Candidates for a given effective hole mass among crystals of four elements

Among 9 crystals of four elements, a crystal with an effective hole mass of 2.06 mₑ, within 0.05 mₑ, is sought. Candidates are calculated one after the other with LAK in VASP 6.6.1. Prior to these calculations, all structures were relaxed with r2SCAN.

For each candidate, the minimum direct gap has been determined in earlier calculations. These values are collected in the table below.

```
candidate   structure  minimum direct gap (eV)
Mg4Si3GeN8         P1                    5.138
AlGaIn3P5         R3m                    1.637
YNbNi2Sn2         R3m                    1.024
Al5SbAs3P          Cm                    1.712
ZrHf2TiO8        Cmmm                    3.180
KHf2BiS6       P4/mmm                    0.822
SrAgSF         P4/nmm                    2.030
AlGaSbAs           Cm                    0.535
ZrTiSn2O6        P4mm                    2.812
```

For crystals of four elements, it is known from earlier results that a larger minimum direct gap mostly goes with a larger effective hole mass. Candidates are chosen with this in mind.

A first calculation was made for Al5SbAs3P, giving 0.37 mₑ.

Since the result was too low, ZrHf2TiO8 was chosen next for its larger minimum direct gap of 3.180 eV. A value of 2.07 mₑ was obtained.

The target of 2.06 mₑ is met by this crystal, so the search is ended here.